Among 13 crystals that contain strontium, the aim is a formation energy of -0.69 eV/atom within 0.10 eV/atom. Candidates are calculated one after another with PBEsol in VASP 6.6.1.

Earlier calculations give the following values of volume per atom for the candidates.

```
candidate     structure  volume per atom (Å³)
Sr2ZrSnO6        P4/mcc                  13.5
SrCaNbFeO6        F-43m                  11.4
Ba2SrHf2TiO9       Cmmm                  13.5
BaSrH4           P4/mmm                  18.4
Sr2RuBiO6         Fm-3m                  14.6
SrSnCO             P3m1                  18.6
Sr2ScNbO6         Fm-3m                  13.1
SrTiO3           I4/mcm                  11.8
SrYMg4           P6_3mc                  27.6
Sr2AuPd3Ge4        C222                  19.8
BaSr2Hf3O9       P4/mmm                  13.9
SrSnO3             R-3c                  13.3
SrTi2PbO6         I-42m                  11.9
```

Earlier results for crystals that contain strontium show that those with a larger volume per atom mostly also have a higher formation energy. This guides the choice of candidates.

First comes Ba2SrHf2TiO9, whose formation energy comes out as -3.42 eV/atom. This is too low, so a crystal with a larger volume per atom comes next: Sr2AuPd3Ge4, whose volume per atom is 19.8 Å³. It gives -0.68 eV/atom. With this crystal found, the search is complete after two runs.